**A target shear modulus among crystals of three elements**

We look for a crystal among 12 crystals of three elements whose shear modulus is 25.21 GPa, to within 4.00 GPa. Each candidate is calculated in turn, using MACE-MPA-0+D3(BJ) in MACE.

The candidates and their volumes per atom, known from earlier calculations, are shown in the table below.

| candidate | structure | volume per atom (Å³) |
|---|---|---|
| CaHgO2 | R-3m | 17.44 |
| Bi2SeS2 | P2/m | 26.45 |
| SiSn3O8 | Immm | 11.19 |
| W2TeS3 | Imm2 | 19.59 |
| NaCoO2 | R-3m | 9.62 |
| Zn4TeSe3 | Cm | 24.12 |
| Zr3HfS8 | C2/c | 20.12 |
| La5YO9 | P3m1 | 15.69 |
| Al2AsP | R3m | 21.35 |
| NaPO3 | R-3c | 8.17 |
| TlPbI3 | cubic perovskite | 47.74 |
| SiGe3C4 | P-43m | 11.68 |

Among crystals of three elements, a larger volume per atom mostly goes with a lower shear modulus. The search uses this rule to choose the next candidate.

1. The search begins with NaCoO2, which gives a shear modulus of 62.29 GPa.
2. This is too high. A crystal with a larger volume per atom is next: Zr3HfS8, with 20.12 Å³. It gives 36.31 GPa.
3. A straight line through the last two results puts the target at a volume per atom of about 24.61 Å³. Of the crystals left, Zn4TeSe3 comes nearest with 24.12 Å³, and it gives 23.70 GPa.

The tolerance is met by this crystal. The search took three runs in total.